## Target mean nearest-neighbour distance across crystals that contain antimony

Which of 9 crystals that contain antimony has a mean nearest-neighbour distance of 2.17 Å, within 0.03 Å? The mean nearest-neighbour distance is calculated with PET-OMAD-S in UPET 0.3.1, one candidate at a time.

Known mean atomic masses of the candidates:

```json
[
  {"candidate": "YAlInSb3 (I4mm)", "mean atomic mass (u)": 99.3},
  {"candidate": "YScPt2Sb2 (P-4m2)", "mean atomic mass (u)": 127.9},
  {"candidate": "AlIn2Sb2P (Imm2)", "mean atomic mass (u)": 88.5},
  {"candidate": "Rb2NbSbO6 (Fm-3m)", "mean atomic mass (u)": 48.2},
  {"candidate": "B3SbP2 (P3m1)", "mean atomic mass (u)": 36.0},
  {"candidate": "Al2BSb2As (P3m1)", "mean atomic mass (u)": 63.9},
  {"candidate": "Ga2In2Sb3P (Cmm2)", "mean atomic mass (u)": 95.7},
  {"candidate": "Al2GaInSb4 (Pm)", "mean atomic mass (u)": 90.7},
  {"candidate": "Cs2LiSbI6 (Fm-3m)", "mean atomic mass (u)": 115.6}
]
```

Within crystals that contain antimony, earlier results indicate that the mean nearest-neighbour distance is mostly larger where the mean atomic mass is higher. This guides which candidate comes next.

The first candidate is B3SbP2, with a mean nearest-neighbour distance of 1.99 Å. The value falls short of the target, which points to a higher mean atomic mass. Rb2NbSbO6, with 48.2 u, gives 2.17 Å. The search ends here. This crystal meets the target of 2.17 Å.